Target band gap search in crystals of space group Cmc2_1

This search goes through 13 crystals of space group Cmc2_1, calculating the band gap of each in turn with PBE in VASP, until one reaches 1.1 eV within 0.1 eV. Structures used here were relaxed beforehand with PBEsol. The table below lists the mean atomic mass of each candidate, which is already known.

\begin{tabular}{lr}
\hline
candidate & mean atomic mass (u) \\
\hline
VMo2N3 & 47.48 \\
NbAlO4 & 30.65 \\
NiAs & 66.81 \\
WMo2N3 & 69.63 \\
Al2InN3 & 35.13 \\
RuMo2N3 & 55.83 \\
Al3Sb2P & 59.24 \\
ZrGeTe4 & 112.38 \\
NbSbO5 & 42.09 \\
Ga2InN3 & 49.38 \\
Zr3N2O3 & 43.71 \\
YAl2N3 & 30.82 \\
Si2N2O & 20.04 \\
\hline
\end{tabular}

Guiding the choice is a trend from earlier results for crystals of space group Cmc2_1: those with a higher mean atomic mass mostly have a smaller band gap.

1. Starting with Al2InN3 gives 2.3 eV.
2. That is too high, so a crystal with a higher mean atomic mass is next: Ga2InN3, whose mean atomic mass is 49.38 u. It gives 1.1 eV.

The search ends here, after two runs: this crystal meets the target, 1.1 eV.